## Candidates among crystals of space group Cm that contain lead for a required formation energy

A formation energy of 0.19 eV/atom, within 0.02 eV/atom, was sought among 8 crystals of space group Cm that contain lead by calculating one candidate at a time with r2SCAN+rVV10 in VASP 6.6.1.

For each candidate, the mean nearest-neighbour distance is known from previous calculations and is shown in the table below.

```
candidate	mean nearest-neighbour distance (Å)
ZnPb3Se2S2	2.567
ZnPbSe2	2.506
CdPbS2	2.681
CdPbSe2	2.723
MgPbSe2	2.658
Sn3PbO4	2.146
HgPbSe2	2.682
GeSn3Pb4	2.796
```

The selection was guided by earlier results for crystals of space group Cm that contain lead, in which a larger mean nearest-neighbour distance is mostly accompanied by a higher formation energy.

The search was begun with ZnPbSe2, for which -0.54 eV/atom was obtained.

Too low a result led to the choice of a crystal with a larger mean nearest-neighbour distance, namely GeSn3Pb4 (2.796 Å), which yielded 0.19 eV/atom.

With this, the sought crystal was found after two runs in total.